Among 10 crystals that contain lead, a crystal with a degree of spin polarisation near the Fermi level of 72 % ± 2 % is sought. Candidates are calculated one after another using the unnamed code at the r2SCAN level. These calculations start from structures relaxed with a different method, PBEsol. The mean atomic mass of each candidate is already known and is listed below.

| candidate | structure | mean atomic mass (u) |
|---|---|---|
| NbRu2PbO6 | P4/mmm | 59.82 |
| Y2MnCoPb2 | P-4m2 | 117.68 |
| VPb2AsO6 | P4/mmm | 63.63 |
| Sr2Mn2ZnPb3 | I4mm | 121.51 |
| Ru2SnPbO6 | P4/mmm | 62.40 |
| Y2MnIrPb2 | P-4m2 | 139.90 |
| Y2MnNiPb2 | P-4m2 | 117.64 |
| VPb2SbO6 | P4/mmm | 68.31 |
| Y2MnFePb2 | P-4m2 | 117.17 |
| ZrRu2PbO6 | P4/mmm | 59.66 |

For crystals that contain lead, earlier results indicate that the degree of spin polarisation near the Fermi level is mostly lower where the mean atomic mass is higher. The candidates are chosen on this basis.

1. Starting with Y2MnNiPb2, a value of 2 % was obtained.
2. As the last result is too low, ZrRu2PbO6, with a lower mean atomic mass (59.66 u), was calculated next and gave 80 %.
3. Joining the last two results by a straight line, the target corresponds to a mean atomic mass of approximately 65.61 u. The calculation for VPb2AsO6, the nearest remaining candidate at 63.63 u, gave 73 %.

With this result inside the tolerance, the search among the crystals was concluded after three runs.